Here the biaxial strain in the (100) plane is varied until the minimum optical phonon frequency of MoB (Cmcm) lies within 0.90 cm⁻¹ of 203.03 cm⁻¹. Every run uses PBEsol and the unnamed program. It should be borne in mind that the computations are limited to 0, +1.2, +2.4 and +3.6 %.

A first calculation at +2.4 % yields 196.35 cm⁻¹. The result falls short of the target, and one run gives no sense of direction, so the next trial is at +3.6 %. It returns 183.87 cm⁻¹. A linear estimate from the last two runs puts the target at roughly +1.8 %. The nearest setting we can use is +1.2 %, and there the result is 202.88 cm⁻¹. This lies within the tolerance, so we are finished after three runs.